Among 11 films with (10-11) faces, I searched for a surface energy of 0.453 J/m² within 0.060 J/m², running PBE in VASP for one candidate at a time.

Known mean nearest-neighbour distances from earlier calculations, per candidate:

| candidate | crystal structure | film | mean nearest-neighbour distance (Å) |
|---|---|---|---|
| Lu2O3(10-11) | P-3m1 | 10.9 Å | 2.10 |
| Al4C3(10-11) | R-3m | 14.4 Å | 1.97 |
| Al3Cu2(10-11) | P-3m1 | 8.8 Å | 2.48 |
| NaIn2(10-11) | P6/mmm | 11.1 Å | 3.11 |
| Al2S3(10-11) | R-3c | 5.0 Å | 2.25 |
| LaAl2Pb2(10-11) | P-3m1 | 7.3 Å | 2.93 |
| Te(10-11) | P3_121 | 8.4 Å | 2.75 |
| Rb2O(10-11) | R-3m | 18.2 Å | 2.74 |
| AlAg(10-11) | R-3m | 7.7 Å | 2.69 |
| PdIr(10-11) | R-3m | 4.8 Å | 2.64 |
| CaZn2As2(10-11) | P-3m1 | 9.7 Å | 2.58 |

Among films with (10-11) faces, a larger mean nearest-neighbour distance has mostly gone with a lower surface energy in earlier results, so the search uses that.

Al4C3(10-11) first: 1.456 J/m². The result is too high. CaZn2As2(10-11), whose mean nearest-neighbour distance is 2.58 Å and so larger, gives 0.691 J/m². A linear estimate through the last two runs gives about 2.77 Å in mean nearest-neighbour distance. The closest candidate not yet run is Te(10-11), at 2.75 Å. It gives 0.465 J/m². This crystal meets the target within the tolerance. Total: three runs.